Which of 8 barium-doped crystals that contain oxygen has a change in volume per atom of 0.91 %, to within 0.07 %? We calculate the change in volume per atom for one candidate at a time, using PBE in Quantum ESPRESSO. Before we begin, it helps to look at the distance to the site's neighbours of each candidate, known from earlier calculations.

```
candidate  crystal structure                      defect  mean distance to neighbours (Å)
La5YO9                  P3m1  Ba-doped, cell of 45 atoms                             2.58
Rb2Sn2O3                R-3m  Ba-doped, cell of 28 atoms                             2.95
SrCaTi2O6              I-42m  Ba-doped, cell of 40 atoms                             2.82
KNbSO2                  P4mm  Ba-doped, cell of 30 atoms                             2.95
K2CaC2O6                R-3m  Ba-doped, cell of 44 atoms                             2.95
La2O3                  P-3m1  Ba-doped, cell of 30 atoms                             2.75
CsLiSO4                 P6_3  Ba-doped, cell of 28 atoms                             3.06
SrTiO3      cubic perovskite  Ba-doped, cell of 40 atoms                             2.83
```

Earlier results for barium-doped crystals that contain oxygen show that those with a larger distance to the site's neighbours mostly have a smaller change in volume per atom. We use this to guide our choice. The search starts with Ba-doped KNbSO2, for which we obtain -0.15 %. Since the value is too low, we look for a smaller distance to the site's neighbours. Ba-doped SrTiO3 has 2.83 Å, and its result is 0.88 %. This lies within the tolerance, so we have found our crystal after two runs.